# Screening crystals that contain gallium by formation energy

The aim was to find, among 11 crystals that contain gallium, one whose formation energy is -0.36 eV/atom to within 0.07 eV/atom, calculating candidates one after another with PBEsol in VASP. Earlier calculations give the volume per atom of each candidate, listed below.

```
candidate	structure	volume per atom (Å³)
AlGa2P2N	Cm	16.74
ScNbAlGaSb2	Cm	19.34
Ga6As5N	P3m1	20.76
YGaO3	P6_3/mmc	12.28
GaSnBO4	Pnma	12.09
Ga3BAs4	P3m1	20.36
Al2GaBAs4	Cm	20.38
Ga2InAs2P	I-4m2	23.49
Al2GaInSbAsP2	Pm	24.24
GaInP2	P-4m2	22.63
AlGa2BN4	P3m1	9.78
```

The choice is guided by earlier results for crystals that contain gallium, in which a larger volume per atom mostly came with a higher formation energy.

A first calculation for GaSnBO4 yields a formation energy of -2.01 eV/atom.

As this falls short of the target, we moved to Ga6As5N, a crystal with a larger volume per atom (20.76 Å³), which gives -0.18 eV/atom.

A linear estimate from the last two results points to a volume per atom of about 19.91 Å³. Among those left, Ga3BAs4 (20.36 Å³) is closest, with a result of -0.08 eV/atom.

Against the rule of thumb, Ga3BAs4 took the value further from the target, which shows that the volume per atom alone does not decide the outcome. The search went on. Since the result is too high, we chose ScNbAlGaSb2, whose volume per atom is smaller at 19.34 Å³, and obtained -0.34 eV/atom.

With this the target of -0.36 eV/atom is met within the tolerance, and this crystal is the answer.